Setting the band gap of HfTiO4 (I-4m2) by biaxial strain in the (001) plane

For HfTiO4 (I-4m2), we look for the biaxial strain in the (001) plane that brings the band gap to 4.16 eV, to within 0.02 eV, using G0W0@PBE calculations in VASP. For the record, PBEsol was used to relax the crystal structures before these values were calculated. Runs can be done only at -1, 0, +1 and +2 %, and at no other settings.

We start at 0 %, which gives 4.01 eV.

That is below the target, and a single run does not show which way to move, so a second run is made at -1 %. It gives 4.15 eV. Close enough to 4.16 eV, so no further runs are needed.